### What strain along [0001] under uniaxial stress gives HfSeS (P3m1) the volume per atom we want?

At which strain along [0001] under uniaxial stress does the volume per atom of HfSeS (P3m1) reach 21.102 Å³, give or take 0.040 Å³? Calculations with LDA in GPAW 26.7.0 can answer that. The choice is limited to the settings that can actually be calculated, namely -4.5, -3, -1.5 and 0 %.

The search opens at 0 %, with a result of 21.903 Å³. Physics gives a clear hint here, since stretching a crystal usually gives it more volume. As the value so far is too high, the next step is -1.5 %, which yields 21.620 Å³. The linear estimate from the last two runs is about -4.2 %. The nearest setting to that is -4.5 %, and the run there gives 21.098 Å³. This meets the target of 21.102 Å³ within the tolerance, so no further runs are needed. In all, the search took three runs.

All of the runs mentioned so far are collected below, in the order they were done.

```
strain (%)  volume per atom (Å³)
0                         21.903
-1.5                      21.620
-4.5                      21.098
```